Candidates: 13 films with (11-20) faces. Wanted: an ionisation energy of 5.7 eV, tolerance 0.1 eV. The ionisation energy is computed candidate by candidate with LDA in SIESTA. Relaxation of the structures preceded these runs and used PBE. The band gap of each candidate is known from earlier calculations. The table below lists them.

```
candidate          crystal structure              film  band gap (eV)
Si3Sn(11-20)                     R3m   8.1 Å, H-capped           1.11
LiTaO3(11-20)                    R3c             5.2 Å           3.71
Ge(11-20)                        R-3  12.5 Å, H-capped           0.23
Pb2SeS(11-20)                   R-3m             4.3 Å           1.60
SnPbSeS(11-20)                   R3m             8.5 Å           1.00
CaGaGeH(11-20)                  P3m1             4.2 Å           0.54
AlP(11-20)                  wurtzite            11.7 Å           1.77
Al3SbAs2(11-20)                 P3m1             8.3 Å           0.93
Li2IrReO6(11-20)                 R-3             5.1 Å           0.33
AlIn2AsP2(11-20)                P3m1             6.2 Å           0.62
Al2InN3(11-20)                  P3m1             9.8 Å           1.19
GaIn2Sb2As(11-20)               P3m1             6.7 Å           0.36
Al2InSb3(11-20)                 P3m1             6.7 Å           0.19
```

The search relies on earlier results for films with (11-20) faces. In these, the ionisation energy is mostly higher where the band gap is larger. Candidate 1 is Li2IrReO6(11-20). The calculated ionisation energy is 5.3 eV. The result is below the target. Al3SbAs2(11-20) has a larger band gap (0.93 eV) and is tried next. It gives 5.2 eV. Al3SbAs2(11-20) went the wrong way. So the band gap alone does not decide the result. The search continues. With the value below the target, AlP(11-20) is tried next for its larger band gap of 1.77 eV. The result is 5.7 eV. This is the crystal that was looked for. The search ends here.